Calculations with PBE+D3(BJ), run in GPAW, were set up to find the biaxial strain in the (0001) plane at which the volume per atom of In2SeS (P-6m2) reached 28.04 Å³, give or take 0.05 Å³. Only a fixed set of settings was available for the simulations: 0, +1, +2 and +3 %.

Starting at 0 %, the calculation returned 27.66 Å³. With the current value too low, the search drew on a basic fact: stretching a crystal usually gives it more volume. Following it, the next run was made at +2 % and gave 28.36 Å³. Drawing a straight line through the two latest results suggested about +1.1 %. The nearest setting, +1 %, gave 28.02 Å³. This matched 28.04 Å³ closely enough, and the search was complete.

The table below lists every run described above, in the order in which it was made.

```
strain (%)	volume per atom (Å³)
0	27.66
2	28.36
1	28.02
```